Density of Cd4TeSe2S (Pm) as a function of biaxial strain in the (010) plane

The question considered here is at which biaxial strain in the (010) plane the density of Cd4TeSe2S (Pm) reaches 5.45 g/cm³, to within 0.01 g/cm³. It is answered by calculations with Stillinger-Weber in LAMMPS 22 Jul 2025. The available settings are restricted to 0, +0.75, +1.5 and +2.25 %, and no intermediate values can be computed.

A first calculation at 0 % yields 5.61 g/cm³.

The next run uses +1.5 % and gives 5.51 g/cm³. This setting was chosen because the value so far was too high, and stretching a crystal usually lowers its density.

A straight line through the last two runs reaches the target at about +2.40 %. The nearest available setting is +2.25 %, which gives 5.45 g/cm³.

The result is thus close enough to the target, and the search is complete after three runs.